## Crystals of space group Pm with a given volume per atom

Which of 12 crystals of space group Pm has a volume per atom of 17.00 Å³, within 0.20 Å³? The volume per atom is calculated for one candidate at a time with EAM in LAMMPS.

The mean atomic mass of each candidate is already known:

| candidate | mean atomic mass (u) |
|---|---|
| Fe3Ni5 | 58 |
| CoCuAu2Pd2 | 122 |
| Fe2Ni4PdPt | 81 |
| Fe3Pt5 | 143 |
| AgPt | 151 |
| Ta3W4Mo | 172 |
| Fe6Co2Ni3Pt | 69 |
| Co5Cu2Ag | 66 |
| AlW2Mo3 | 114 |
| Fe3Pd5 | 87 |
| Ag5Pt3 | 141 |
| Co2Cu3Ag | 69 |

In earlier results for crystals of space group Pm, those with a higher mean atomic mass mostly showed a larger volume per atom. Candidates are chosen with this in mind. AlW2Mo3 is taken first and gives 16.21 Å³. Too low, so the search turns to a higher mean atomic mass, choosing CoCuAu2Pd2 (122 u), which gives 14.56 Å³. The value for CoCuAu2Pd2 runs against the expected trend, and mean atomic mass alone does not determine the outcome. Since the value is too low, Ta3W4Mo follows, with its higher mean atomic mass of 172 u. The result is 16.91 Å³. The search ends here, as this crystal fulfils the requirement.